## Search for the share of Se replaced by Te that gives Ge3PbSe3S (Pm) the wanted volume per atom

At which share of Se replaced by Te does the volume per atom of Ge3PbSe3S (Pm) reach 27.78 Å³, within 0.20 Å³? This was determined with rev-vdW-DF2 calculations in VASP 6.6.1. At 0, 33.3, 66.7 and 100 %, and at no other setting, runs could be performed.

The search begins at 66.7 %, where the result is 26.52 Å³.

To see which way to move from a value that is too low, the setting is changed to 100 %, where the result is 27.71 Å³. This lies within the tolerance, so the search ends here.